The volume per atom of HfTe2 (CdI2 type) should reach 30.07 Å³, within 0.03 Å³. The strain along [11-20] under uniaxial stress needed for this is found by rev-vdW-DF2 calculations in VASP. The available settings are limited to -1.6, -0.8, 0, +0.8 and +1.6 %.

The run at 0 % comes first and gives 29.77 Å³.

As the value is too low and stretching a crystal usually gives it more volume, the next run uses +1.6 %. The result is 30.06 Å³.

This lies within the tolerance, and the search is complete.